The effective hole mass is to be 0.24 mₑ, within 0.05 mₑ, for one of 14 crystals that contain tin. Candidates are calculated singly with rev-vdW-DF2, using VASP.

The candidates and their minimum direct gaps, as found in earlier calculations, are given in the table.

```
candidate    structure  minimum direct gap (eV)
Ge5Sn3Se5S3         Pm                     0.74
CaSnCl4         P4/nmm                     3.14
ZrSn2S6          P-3m1                     1.44
SnPb3Br8         P-6m2                     2.59
CdSnS2             R3m                     0.90
GeSnO2          Cmc2_1                     2.15
Sn2SbS2Br3      Cmc2_1                     0.87
SnO2            P6_3mc                     1.52
ZnSnSe2            R3m                     0.77
TaSn2SbO6         Amm2                     1.31
AlSnTe3          P-31m                     0.57
Sn2Pb2Te3Se         Pm                     0.51
MgSn3O4           Pmm2                     1.95
GeSnS3          P2_1/c                     1.54
```

Earlier results suggest that, for crystals that contain tin, a larger minimum direct gap usually comes with a larger effective hole mass, so we choose accordingly. Starting with ZnSnSe2, the calculated effective hole mass is 0.38 mₑ. Too high, so AlSnTe3 is tried next, with its smaller minimum direct gap of 0.57 eV. Result: 0.47 mₑ. Against expectation, AlSnTe3 moved away from the target. The minimum direct gap is therefore not decisive on its own. The search continues. Since the value exceeds the target, we choose a smaller minimum direct gap: Sn2Pb2Te3Se (0.51 eV), which gives 0.21 mₑ. This crystal therefore meets the requirement, which ends the search.